Adjusting biaxial strain in the (0001) plane to set the mean nearest-neighbour distance of GaInSb2 (R3m)

The question was at which biaxial strain in the (0001) plane the mean nearest-neighbour distance of GaInSb2 (R3m) reached 2.721 Å, within 0.002 Å. It was answered with PBE calculations in VASP. Runs were available for -2.4, -1.2, 0, +1.2 and +2.4 %, and only for these.

The run at 0 % came first and yielded 2.741 Å. -1.2 % was run next and gave 2.729 Å. It lay on the side indicated by physics, since stretching a crystal usually moves its atoms apart and the value so far had been too high. From the last two runs, a linear estimate placed the target near -2.0 %. Since -2.4 % was the closest available setting, it was used, giving 2.717 Å. The closest result was 2.717 Å, obtained with -2.4 %. No setting fell within the tolerance: the neighbouring settings -2.4 % and -1.2 % gave results on either side of 2.721 Å, and a straight line between them reached it at about -2.0 %.